## Biaxial strain in the (0001) plane as a control on the volume per atom of BN (P-6m2)

This exercise finds the biaxial strain in the (0001) plane giving BN (P-6m2) a volume per atom of 8.274 Å³, within 0.040 Å³. All runs are rev-vdW-DF2 calculations in VASP. Only the settings -4.5, -3, -1.5 and 0 % are available for runs.

At 0 %, the first calculation yields 8.840 Å³. It is known that stretching a crystal usually gives it more volume. The value so far is too high, so the next run uses −1.5 %, with a result of 8.568 Å³. The linear estimate from the last two runs is about −3.1 %. We use the closest setting, −3 %, and get 8.299 Å³. This falls within the tolerance. The search is complete after three runs.